**Search among crystals that contain selenium for a target minimum direct gap**

To find which of 17 crystals that contain selenium reaches a minimum direct gap of 3.0 eV within 0.1 eV, we ran r2SCAN+D3(BJ) calculations in VASP, one candidate at a time. Earlier calculations had given the mean nearest-neighbour distance for every candidate, as shown in the following table.

| candidate | mean nearest-neighbour distance (Å) |
|---|---|
| In2TeSe (P6_3mc) | 2.7416 |
| HSe (P4_12_12) | 1.4838 |
| Ga4In2Se3S3 (Cm) | 2.4064 |
| Bi5Sb3Se12 (Pm) | 2.7258 |
| Zr2HfTiSe8 (P2/m) | 2.6254 |
| BiSb3Te5Se (R3m) | 3.0212 |
| RbCa2AsSe (I-4m2) | 2.9106 |
| WMo3Se2S6 (Pmm2) | 2.4193 |
| SnSeS (C2/m) | 2.6141 |
| In2SeS (P3m1) | 2.5829 |
| Mo4Te2SeS5 (Cm) | 2.4613 |
| Bi3SbTe4Se2 (Pm) | 3.0114 |
| P8TeSe11 (P1) | 2.2928 |
| Ga2TeSe (P-3m1) | 2.4967 |
| Sn3SeS5 (P3m1) | 2.5855 |
| W2Mo2TeSe7 (Pm) | 2.5421 |
| AlIn7Se8 (Cm) | 2.5984 |

Earlier results for crystals that contain selenium showed that those with a larger mean nearest-neighbour distance mostly have a smaller minimum direct gap. This guided the choice of candidates.

For Bi3SbTe4Se2, the first candidate, the result was 0.4 eV. Since the result was too low, we chose HSe, with a smaller mean nearest-neighbour distance (1.4838 Å). Its result was 3.0 eV. The result was within the tolerance, and the search ended with this crystal.